Pressure as a handle on the change in volume per atom of BP (wurtzite)

For BP (wurtzite), the task is to tune the pressure until the change in volume per atom is -3.9 % to within 0.2 %. The calculations were done with r2SCAN in the unnamed plane-wave code. We can only run at 2.5, 5, 7.5 and 10 GPa, which means the closest match among those is the best we can report.

I started at 10 GPa and got -5.2 %.

Since the first run used an extreme setting and its value was too low, the search can only move one way from there. The next run, with 7.5 GPa, gave -4.0 %. That's within the tolerance, so the search is done.